The task was to find the share of Sn replaced by Zr at which the formation energy of TiSn3S8 (R-3m) reached -0.877 eV/atom, within 0.040 eV/atom. This was determined with PBEsol calculations in VASP. Runs were possible only at 0, 33.3, 66.7 and 100 %.

A first calculation at 0 % returned -0.604 eV/atom.

The initial setting was at one end of the range, and the result was too high. All remaining candidates lay on one side of it. The next run used 33.3 % and gave -0.872 eV/atom.

This satisfied the target value, -0.877 eV/atom, within the tolerance. The search was stopped after two runs.